## Search among crystals of space group C2/m for a given maximum zone-centre phonon frequency without LO shift

We seek, among 11 crystals of space group C2/m, one whose maximum zone-centre phonon frequency without LO shift is 756 cm⁻¹ within 20 cm⁻¹, calculating the maximum zone-centre phonon frequency without LO shift of one candidate at a time with SevenNet-0 in SevenNet. The table gives the known mean atomic mass of each candidate.

```
candidate,mean atomic mass (u)
ZrHfO4,56
ZrRuPb2O6,70
In2Pd3Bi2,138
Ge4Te2SeS,82
TaW6,183
Bi4SbIO4,115
Ti2NiSe2S2,54
Ge2OF5,32
MnFe6,56
Sc2Ga2SiO8,30
HfNb5N6,61
```

The choice is guided by earlier results for crystals of space group C2/m, in which those with a higher mean atomic mass mostly have a lower maximum zone-centre phonon frequency without LO shift.

The first candidate is TaW6. Its maximum zone-centre phonon frequency without LO shift: 158 cm⁻¹. Since the last result is too low, the next candidate has a lower mean atomic mass: Ge4Te2SeS, at 82 u, giving 163 cm⁻¹. Too low. Next candidate, lower in mean atomic mass: Sc2Ga2SiO8 (30 u), with 856 cm⁻¹. A straight line through the last two results puts the target at a mean atomic mass of about 38 u. Nearest among those left: Ge2OF5 (32 u), which gives 745 cm⁻¹. This crystal is the one sought, and the search ends.